Screening crystals that contain cadmium for a target maximum zone-centre phonon frequency without LO shift

Which of 15 crystals that contain cadmium has a maximum zone-centre phonon frequency without LO shift of 669 cm⁻¹, within 20 cm⁻¹? We calculated the maximum zone-centre phonon frequency without LO shift with vdW-DF-cx in SIESTA, one candidate at a time. For each candidate, the mean nearest-neighbour distance is already available from earlier calculations and is given in the table below.

| candidate | structure | mean nearest-neighbour distance (Å) |
|---|---|---|
| CdS | wurtzite | 2.54 |
| ZnCdSnO4 | Pmma | 2.05 |
| CdSnO2 | P4mm | 2.23 |
| CdCoF4 | Cmmm | 2.07 |
| CdSnPbH2 | P3m1 | 2.03 |
| CaCdO2 | P4/mmm | 2.26 |
| MgCd2SeS2 | P3m1 | 2.53 |
| LiMgCd | half-Heusler | 2.77 |
| RbCdSb | P4/nmm | 3.21 |
| ZnCdSe2 | R3m | 2.50 |
| ZnCdSeS | P3m1 | 2.44 |
| HfCd2 | cubic Laves | 2.94 |
| MgCdSeS | P3m1 | 2.54 |
| CdSn2Se2S | P3m1 | 2.88 |
| CdHgSeS | P3m1 | 2.56 |

Among crystals that contain cadmium, a larger mean nearest-neighbour distance has mostly been found together with a lower maximum zone-centre phonon frequency without LO shift in earlier results, and the selection of candidates was guided accordingly.

The first candidate, CdHgSeS, gives a maximum zone-centre phonon frequency without LO shift of 270 cm⁻¹.

As the result falls short of the target, we turned to a crystal with a smaller mean nearest-neighbour distance, namely CdCoF4 (2.07 Å), which yields 483 cm⁻¹.

To raise the result, we selected a crystal with a smaller mean nearest-neighbour distance: CdSnPbH2, at 2.03 Å. Its calculation yields 1311 cm⁻¹.

Since the result is too high, ZnCdSnO4, whose mean nearest-neighbour distance is larger at 2.05 Å, was calculated next, giving 663 cm⁻¹.

This agrees with the target of 669 cm⁻¹ within the tolerance, so this crystal is the one sought, identified after four runs.